Which of 10 crystals that contain lithium has a formation energy of -2.76 eV/atom, within 0.08 eV/atom? We calculate the formation energy one candidate at a time with WC in SIESTA 5.4.2.

The table shows the mean nearest-neighbour distance of every candidate, taken from earlier calculations.

```
candidate	structure	mean nearest-neighbour distance (Å)
Li2AgF3	P6_3/mcm	2.095
LiIn2Ge2	I4_1/amd	2.864
LiCuO2	C2/m	1.905
BaLi2Se2	I4/mmm	2.743
LiAgF2	Pmn2_1	1.973
Li2HgPb	P6_3/mmc	2.865
Li3AlGa2S6	C2/m	2.487
LiHg2Bi	Heusler	3.115
LiAlO2	P4_12_12	1.815
Li2MnCoP2	P-4m2	2.346
```

For crystals that contain lithium, earlier results show that the formation energy mostly rises with the mean nearest-neighbour distance, with a larger mean nearest-neighbour distance giving a higher formation energy. This steers the search.

We start with LiHg2Bi, which gives -0.19 eV/atom.

To bring the value down, we take LiCuO2, a crystal with a smaller mean nearest-neighbour distance of 1.905 Å. The result is -1.15 eV/atom.

The result is too high, so we move to a crystal with a smaller mean nearest-neighbour distance: LiAlO2, with 1.815 Å. It gives -2.76 eV/atom.

With this result the crystal matches -2.76 eV/atom, and the search stops after three runs.